Calculations with PBE, done in the unnamed plane-wave code, are used to find the share of Mo replaced by Ta at which the transverse speed of sound of Mo (bcc) comes to 2.973 km/s, within a tolerance of 0.070 km/s. For reference, the available settings are 0, 25, 50, 75 and 100 %, and no others.

The first run, at 0 %, gives 3.420 km/s.

A value above the target at the outermost setting leaves settings on one side only. The next, 25 %, yields 2.998 km/s. That is close enough to the target of 2.973 km/s, and the search stops here.